Among 12 crystals of space group P3m1 that contain arsenic, the aim is one with a maximum zone-centre phonon frequency without LO shift of 204.5 cm⁻¹, within 20.0 cm⁻¹. Candidates are calculated one after another with SevenNet-l3i5 in SevenNet 0.13.0.

Previous calculations provide the bulk modulus for all candidates, as follows:

| candidate | bulk modulus (GPa) |
|---|---|
| Ga3SbAs2 | 52.4 |
| CoNiSbAs | 127.4 |
| TaMoAsC | 195.3 |
| Ti2NbAs2C | 144.6 |
| GaInAsN | 66.0 |
| Al2InAs3 | 59.4 |
| Al3SbAsP | 60.2 |
| Al2In4As3N3 | 76.0 |
| GaInBAs3 | 57.1 |
| In3SbAs2 | 43.2 |
| Ga3SbAsP | 60.1 |
| In2SbAs | 41.8 |

Earlier results for crystals of space group P3m1 that contain arsenic point to a rule that holds for most of them: a higher bulk modulus goes with a higher maximum zone-centre phonon frequency without LO shift. The candidates were picked on that basis.

I started with Ga3SbAs2. Its maximum zone-centre phonon frequency without LO shift comes out as 228.0 cm⁻¹.

Above the target. In3SbAs2 has a lower bulk modulus, 43.2 GPa, and gives 193.7 cm⁻¹.

So this crystal is the one that was wanted, and no further candidates need to be checked.